To find the biaxial strain in the (100) plane at which In2Ge2O7 (C2/m) has a volume per atom of 12.53 Å³ (within 0.03 Å³), I ran a series of r2SCAN calculations with VASP. The choice is restricted to -3.6, -2.4, -1.2 and 0 %, since those are the only settings at which runs can be made.

The search begins at 0 %, which gives 13.04 Å³. Because stretching a crystal usually gives it more volume, a result that is too high points toward -1.2 %. Running that setting gives 12.88 Å³. Drawing a straight line through the two most recent points puts the target near -3.8 %, so the next run is at -3.6 %, the closest setting available, and it yields 12.54 Å³. This is close enough to the target of 12.53 Å³, and the search ends after three runs.